Strain along [1-100] under uniaxial stress as a control on the minimum direct gap of GaIn3Se4 (P3m1)

Our target is a minimum direct gap of 1.02 eV for GaIn3Se4 (P3m1), within 0.01 eV. We vary the strain along [1-100] under uniaxial stress and calculate each setting with HSE06@PBE in GPAW 26.7.0. PBE+D3(BJ) supplies the relaxed structures on which these calculations rest. We treat the settings as a discrete list: -0.75, 0, +0.75 and +1.5 %. A run at any value outside this list is not possible.

A first calculation at +0.75 % gives 0.90 eV. Too low. With only one run we lack a direction, so we calculate at 0 % and find 0.96 eV.

If we draw a straight line through the last two results, it hits the target near −0.75 %. At −0.75 %, the nearest setting, we obtain 1.01 eV. That value lies close enough to the target, 1.02 eV, and we stop after three runs.